At which biaxial strain in the (110) plane does the in-plane stress of Sr3HfTiO7 (I4mm) reach 5.2 GPa, within 0.6 GPa? We answer this with PBEsol calculations in VASP. Only the settings -2, -1, +1 and +2 % are available for runs.

The first run, at -1 %, gives -3.0 GPa. More stretching needs more tensile stress. With the value so far too low, the search continues at +2 %, which yields 5.2 GPa. That is close enough to the target of 5.2 GPa, and no further runs are needed.